# Searching crystals of space group R3m that contain sulfur for a wanted Debye temperature

The task: among 11 crystals of space group R3m that contain sulfur, find one whose Debye temperature is 182.29 K, within 5.00 K. We run PET-OMat-S in UPET for one crystal at a time. Here is the volume per atom of each candidate, as found in earlier calculations.

```
candidate    volume per atom (Å³)
CdZnS2                      23.10
Zn3Hg2Se3S2                 24.91
BeHgS2                      20.06
Mg2Zn5Te6S                  29.51
Cd5Te2S3                    30.01
Zn4CdSe3S2                  23.40
Zn4SnS5                     21.46
Zn2Cd3SeS4                  24.40
ZnBe3SeS3                   16.59
Mg3Hg2Se3S2                 26.91
Cd5Hg3Se4S4                 28.30
```

Earlier results give us a rule of thumb for crystals of space group R3m that contain sulfur. When the volume per atom is larger, the Debye temperature is mostly lower. This guides which candidate we try. The first candidate is CdZnS2. Its Debye temperature comes out as 274.46 K. This is too high, so we go to a crystal with a larger volume per atom. That is Cd5Hg3Se4S4, with 28.30 Å³. Its result is 180.22 K. This is the crystal we were looking for.